Finding a crystal with the wanted electron affinity among films that contain strontium

The question is which of 9 films that contain strontium has an electron affinity of 1.937 eV, within 0.070 eV. I calculated candidates one at a time using PBE+D3(BJ) in CP2K.

Earlier calculations already give the band gap for all candidates. Here they are:

| candidate | crystal structure | film | band gap (eV) |
|---|---|---|---|
| Sr4HN2F(11-20) | – | 8 Å, H at the surface | 1.0 |
| SrCd2SbP(11-20) | – | 9 Å, P at the surface | 0.5 |
| Sr4BrN2F(11-20) | – | 8 Å, Br at the surface | 0.8 |
| SrCd2Sb2(11-20) | – | 9 Å, Sb at the surface | 0.6 |
| SrCd2SbAs(11-20) | – | 9 Å, As at the surface | 0.4 |
| SrCuO2(001) | Cmcm | 3.9 Å | 0.4 |
| SrS(001) | rock salt | 9.0 Å | 2.9 |
| Sr4N2ClF(11-20) | – | 8 Å, Cl at the surface | 0.8 |
| Sr2NF(11-20) | – | 8 Å, F at the surface | 0.6 |

I chose the next candidate using a trend from earlier results for films that contain strontium: where the band gap is larger, the electron affinity is mostly smaller. The search starts at SrCd2Sb2(11-20), whose electron affinity is 3.300 eV. Above the target, so I went to a larger band gap. Sr4HN2F(11-20) (1.0 eV) gives 1.179 eV. To bring the value up I chose Sr4BrN2F(11-20), with a smaller band gap (0.8 eV). It gives 1.891 eV. This is the crystal I was looking for, so the search ends here.